At which pressure does the transverse speed of sound of CaSe (rock salt) reach 3.01 km/s, within 0.01 km/s? To answer this, calculations with PBEsol in VASP are run at several settings. In answering it, we can draw only on calculations at 0, 1, 2 and 4 GPa, the settings at which runs are possible.

A first calculation at 0 GPa returns 2.98 km/s. With the first setting at the end of the range giving a value that is too low, there is only one direction left in which to look. The search therefore continues with 2 GPa, which yields 3.04 km/s. A linear estimate from the last two runs places the target at roughly 1.0 GPa, so the next run is at the nearest available setting, 1 GPa. It gives 3.01 km/s. That is within the tolerance around the target of 3.01 km/s, which brings the search to an end.